# Searching crystals of two elements for a given minimum direct gap

The question now is which of 13 crystals of two elements has a minimum direct gap of 3.78 eV, to within 0.20 eV. I calculate the minimum direct gap with PBEsol+D3(BJ) in GPAW, one candidate at a time. Before these calculations, the structures had been relaxed with another method, namely PBEsol. Each candidate comes with a known mean atomic mass, given in this table.

| candidate | structure | mean atomic mass (u) |
|---|---|---|
| GaP | zinc blende | 50.3 |
| AlAs | wurtzite | 51.0 |
| SiO2 | Imma | 20.0 |
| CdTe | zinc blende | 120.0 |
| ZnF2 | rutile | 34.5 |
| SiO2 | P4_12_12 | 20.0 |
| AlN | zinc blende | 20.5 |
| InP | zinc blende | 72.9 |
| CaH2 | Pnma | 14.0 |
| BP | zinc blende | 20.9 |
| BaH2 | Pnma | 46.4 |
| InSe | Pnnm | 96.9 |
| BeO | rock salt | 12.5 |

I rely on a pattern seen earlier for crystals of two elements: those with a higher mean atomic mass mostly show a smaller minimum direct gap.

For AlAs, the first candidate, I find 1.71 eV.

That is too low, so I turn to a crystal with a lower mean atomic mass: AlN, at 20.5 u. It gives 4.07 eV.

A linear estimate from the last two runs gives a mean atomic mass of about 24.2 u. The closest candidate still available is BP, at 20.9 u, and it comes out at 3.44 eV.

This is where the search ends without a match. The rule and the results both point to a mean atomic mass between 20.5 u and 20.9 u, and no untried candidate has one there. The nearest result belongs to AlN, at 4.07 eV.